# Finding the share of Al replaced by In that gives AlSiCN (P3m1) a chosen lattice parameter a

For AlSiCN (P3m1), the question is which share of Al replaced by In brings the lattice parameter a to 3.13 Å within 0.01 Å. Calculations with r2SCAN in VASP 6.6.1 were used to find out. Because the available runs cover just 0, 33.3, 66.7 and 100 %, the question can only be answered to the resolution of these settings.

At 66.7 %, the first calculation gives 3.20 Å. Since this is too high and a single run gives no direction, a second run followed at 33.3 %, giving 3.15 Å. This is closer but still short of the target, so I moved further in the same direction to 0 %, which gives 3.09 Å. The search found no setting within the tolerance. The results for 0 % and 33.3 %, which are neighbours, lie on either side of the target of 3.13 Å. Of these, 33.3 % is closer, with 3.15 Å. By linear interpolation, the target would be reached at about 22 %.